The aim was an in-plane stress of -1.87 GPa for ZrSe2 (R-3m), within 0.20 GPa, by adjusting the biaxial strain in the (0001) plane. All runs were rev-vdW-DF2 calculations in Quantum ESPRESSO 7.5. Bear in mind that the only settings available for runs are -1.5, -0.75, +0.75 and +1.5 %.

A first calculation at +0.75 % came out at 0.91 GPa. So far the value had come out too high. As more stretching needs more tensile stress, the sensible next step was -1.5 %, and that run gave -1.86 GPa. That falls within the tolerance, so no further runs were needed.